**Finding a crystal with a set shear modulus among crystals of space group P3m1**

Which of 11 crystals of space group P3m1 has a shear modulus of 86.2 GPa, within 3.0 GPa? I calculate the shear modulus one candidate at a time with PET-MAD-S 1.6+D3(BJ) in UPET 0.3.1. For each candidate, the mean nearest-neighbour distance is already known from earlier calculations:

| candidate | mean nearest-neighbour distance (Å) |
|---|---|
| Ga4Te2SeS | 2.48 |
| In8Te2Se3S3 | 2.65 |
| TiSn2Se2S4 | 2.55 |
| GeSnSeS3 | 2.52 |
| GaInAsN | 2.19 |
| Zn2CdHgS4 | 2.38 |
| Al4Te2SeS | 2.52 |
| Ga8Te2Se5S | 2.46 |
| YAgSe2 | 2.66 |
| MgGeN2 | 1.87 |
| SiPbC2 | 1.97 |

Among crystals of space group P3m1, a larger mean nearest-neighbour distance has mostly gone with a lower shear modulus in earlier results. This guides which candidate I try next.

1. My first run is for In8Te2Se3S3. The shear modulus is 14.9 GPa.
2. Below the target, so the next candidate should have a smaller mean nearest-neighbour distance. MgGeN2, at 1.87 Å, gives 84.5 GPa.

That puts it within the tolerance of the target, so this is the crystal sought, found after two runs.